Selecting by electron affinity among films that contain calcium

I sought, among 8 films that contain calcium, a crystal with an electron affinity of 1.45 eV within 0.08 eV. The electron affinity was computed with PBE+D3(BJ) in VASP, one candidate at a time. Before these calculations, I relaxed the structures with a different method, PBE. For each candidate I already have the band gap from previous calculations, which the following table lists.

```
candidate	crystal structure	film	band gap (eV)
CaO(110)	rock salt	10.2 Å	2.2
CaZn2Sb2(10-11)	–	14 Å, Zn at the surface	0.3
BaCaF4(11-20)	R-3m	8.4 Å	5.5
Ca2Zn3SnSb4(10-11)	–	14 Å, Sn at the surface	0.4
SrCaGe(001)	Pnma	18.4 Å	0.1
CaAl2SiPb(11-20)	P3m1	4.3 Å	0.7
CaF2(010)	Pnma	5.5 Å	6.7
SrCaTeS(11-20)	R3m	8.8 Å	2.0
```

My choice is guided by earlier results for films that contain calcium, in which those with a larger band gap mostly show a smaller electron affinity.

The first candidate is BaCaF4(11-20), with an electron affinity of 0.94 eV. As the value is too low, I went on to CaO(110), whose band gap of 2.2 eV is smaller. The calculation gives 1.44 eV. That matches the target of 1.45 eV, and the search among the crystals is complete.